The task is to find, among 14 crystals that contain caesium, a crystal with a minimum direct gap of 1.51 eV to within 0.20 eV. Each candidate is calculated in turn with HSE06 in PySCF. The calculations start from structures that had already been relaxed with PBEsol. The table below gives the known mean atomic mass of each candidate.

```
candidate,structure,mean atomic mass (u)
Cs2HgSe,Heusler,136.3
Cs4PCl,P-6m2,99.7
Cs3BrCl2,Immm,91.6
CsInSe2,I4/mcm,101.4
Cs2BrCl,P4/mmm,95.3
CsH,rock salt,67.0
CsLaCl4,R-3m,68.9
Cs2S,P6_3/mmc,99.3
CsCl,CsCl type,84.2
Cs3Bi,Fm-3m,151.9
CsRbH2,P4/mmm,55.1
Cs2HgS,Heusler,124.6
Cs2HgTe,Heusler,148.5
CsSnBr3,cubic perovskite,98.3
```

Previous results for crystals that contain caesium suggest that their minimum direct gap mostly falls as the mean atomic mass rises, being smaller where the mean atomic mass is higher. This relation guided which candidates were tried.

The search starts with Cs2HgTe, for which the minimum direct gap is 2.47 eV. With the result too high, the search moves to Cs3Bi, whose mean atomic mass of 151.9 u is higher, and obtains 1.42 eV. Since this result lies within the tolerance, the crystal is the one sought, and no further candidates were needed.